# A target density sought within crystals that contain sulfur

This entry records the search for a crystal, among 14 crystals that contain sulfur, with a density of 5.2 g/cm³, within 0.1 g/cm³. The density is calculated with PBE+rVV10L in VASP, one candidate at a time.

The table below gives the known mean atomic mass for every candidate.

| candidate | structure | mean atomic mass (u) |
|---|---|---|
| WS2 | R3m | 83 |
| PbAs2Te2S2 | R-3m | 97 |
| Re2SeS3 | P3m1 | 91 |
| Li4TiS4 | I-42m | 23 |
| Zn6Te3SeS2 | P31m | 77 |
| SnPb4SeS4 | R3m | 115 |
| ReWS4 | P-6m2 | 83 |
| CdS | wurtzite | 72 |
| LiLu4AlS8 | F-43m | 71 |
| Ge4SnSeS4 | R3m | 62 |
| HfTeS | P3m1 | 113 |
| WS2 | P6_3/mmc | 83 |
| ReTeS | P6_3mc | 115 |
| TaS2 | P6_3/mmc | 82 |

The search is guided by earlier results for crystals that contain sulfur: in these, a higher mean atomic mass is mostly accompanied by a higher density. Calculated first, Ge4SnSeS4 gives a density of 4.7 g/cm³. This lies below the target. With its higher mean atomic mass of 71 u, LiLu4AlS8 is calculated next and gives 5.2 g/cm³. The deviation from the target is within the tolerance, which identifies this crystal as the one sought.